Our goal is a crystal with a bulk modulus of 74 GPa, within 1 GPa, chosen from 10 crystals of space group Pmm2 that contain phosphorus. The calculations use MACE-MPA-0 in MACE 0.3.16, and we run them for one candidate at a time. Before we begin, it helps to look at the mean nearest-neighbour distance of each candidate. The values come from earlier calculations and are shown below.

\begin{tabular}{lr}
\hline
candidate & mean nearest-neighbour distance (Å) \\
\hline
Ga4SbAs2P & 2.4560 \\
Al3In3AsP5 & 2.4457 \\
AlSb3As2P2 & 2.5829 \\
In4SbAs2P & 2.6526 \\
Al3SbAsP & 2.4425 \\
Ta2WMoP4 & 2.4574 \\
Al2In2SbAs2P & 2.5186 \\
GaInSbP & 2.5456 \\
Al4SbAs2P & 2.4692 \\
ZnSnSbP & 2.5251 \\
\hline
\end{tabular}

Earlier results for crystals of space group Pmm2 that contain phosphorus show that those with a larger mean nearest-neighbour distance mostly have a lower bulk modulus. We can use this to guide our choice among the candidates.

We start with Ga4SbAs2P, whose bulk modulus comes out as 61 GPa. Too low, so next comes Al3SbAsP with a smaller mean nearest-neighbour distance of 2.4425 Å, giving 74 GPa. This matches the target of 74 GPa, so this crystal is the one we were looking for. The search took two runs.